### Searching among crystals with the rock-salt structure for a crystal with a prescribed Debye temperature

The aim of this numerical experiment is to find, among 11 crystals with the rock-salt structure, one whose Debye temperature is 848 K within 30 K. The Debye temperature is calculated with PET-OMAD-S in UPET 0.3.1, one candidate at a time.

The candidates are listed below together with their mean atomic mass, which is known beforehand.

| candidate | mean atomic mass (u) |
|---|---|
| InN | 64.41 |
| CsBr | 106.41 |
| SnSe | 98.84 |
| KCl | 37.27 |
| TaP | 105.96 |
| AlN | 20.49 |
| TiN | 30.94 |
| NiSe | 68.83 |
| CaSe | 59.52 |
| YS | 60.48 |
| CsH | 66.96 |

The choice of candidate follows a trend seen in earlier results for crystals with the rock-salt structure: where the mean atomic mass is higher, the Debye temperature is mostly lower.

The first candidate is SnSe, for which the Debye temperature comes out as 213 K.

Since the result lies below the target, we turn to a crystal with a lower mean atomic mass, namely KCl at 37.27 u. It gives 233 K.

This is too low, so the next candidate should have a lower mean atomic mass. We choose AlN, whose mean atomic mass is 20.49 u, and obtain 1190 K.

By a straight line through the last two results, the target lies near a mean atomic mass of 26.49 u. TiN comes closest among the rest (30.94 u) and gives 862 K.

That agrees with the target of 848 K closely enough, so this is the crystal in question, and the search stops.